For SiO2 (P3_121), the biaxial strain in the (0001) plane is varied until the density comes to 2.64 g/cm³, within 0.01 g/cm³. The calculations use non-SCC DFTB in DFTB+ 25.1. The available settings are -2.4, -1.2, 0, +1.2 and +2.4 %, and runs at any other setting are not possible.

Starting at -2.4 % gives 2.83 g/cm³. Because stretching a crystal usually lowers its density, a value that is too high calls for a move toward 0 %. That run gives 2.71 g/cm³. A linear estimate from the last two runs puts the target near +1.4 %. The next run is at +1.2 %, the closest setting available, and gives 2.64 g/cm³. This matches the target within tolerance. Three runs in total.